Our goal here is a mean nearest-neighbour distance of 2.5653 Å for Cr2CdSe4 (spinel), within 0.0007 Å. We vary the strain along [111] under uniaxial stress and calculate each setting with PBE in VASP. The runs are limited to -2, -1, 0, +1 and +2 %, and nothing in between.

We start at 0 % and get 2.5705 Å. Right now we are too high. Here the physics helps: stretching a crystal usually moves its atoms apart. That points us to -2 %, which gives 2.5611 Å.

The linear estimate from the last two runs puts the target at about -1.1 %. So we go to -1 %, the nearest setting we have, which gives 2.5657 Å. This one lands close enough to 2.5653 Å, inside the tolerance, and the search ends.